## Search among crystals that contain zinc for a wanted formation energy

Calculations with PBEsol in VASP 6.6.1 were run one candidate at a time to find which of 11 crystals that contain zinc had a formation energy of -2.53 eV/atom, within 0.09 eV/atom. For each candidate, the mean nearest-neighbour distance was available from previous calculations. These values are listed here.

| candidate | structure | mean nearest-neighbour distance (Å) |
|---|---|---|
| Mg3ZnO4 | C2/c | 2.10 |
| Ca2ZnO3 | P-3m1 | 2.28 |
| MgZn2GeO4 | Ima2 | 1.98 |
| Mg2ZnCdSe2S2 | C2/m | 2.60 |
| Mg3ZnSi4As8 | P1 | 2.40 |
| Mg2Zn3HgTe6 | P3m1 | 2.68 |
| MgZn2O3 | P31m | 1.97 |
| ZnCl2 | Pna2_1 | 2.26 |
| CaZn2SbP | P3m1 | 2.60 |
| Zn2NiAu | Heusler | 2.60 |
| Zn2CdS3 | I-4m2 | 2.36 |

The choice of the next candidate followed earlier results for crystals that contain zinc, in which a larger mean nearest-neighbour distance was mostly accompanied by a higher formation energy.

The calculation for the first candidate, Mg2Zn3HgTe6, gave -0.47 eV/atom.

The result was above the target, and we moved to a smaller mean nearest-neighbour distance with Mg3ZnO4 (2.10 Å), which gave -2.47 eV/atom.

This was the crystal in question, found after two runs.